Target: a lattice parameter a of 4.56 Å ± 0.01 Å for SiSnPb4 (P3m1). Parameter varied: pressure. Method: optB88-vdW, CP2K 2026.2. Calculations can be carried out at the following settings only: 0, 1.5, 3 and 4.5 GPa.

First setting: 0 GPa. Result: 4.76 Å.

The current result is too high. It is known that pressure usually shortens the lattice parameters, so the search moves to 1.5 GPa, where the value is 4.67 Å.

Drawing a straight line through the two latest results puts the target near 3.3 GPa, so the next run is at 3 GPa. It gives 4.61 Å.

On a linear estimate the target lies at about 4.3 GPa. Of the settings available, 4.5 GPa is nearest. It gives 4.55 Å.

The value is within the tolerance, which ends the search after four runs.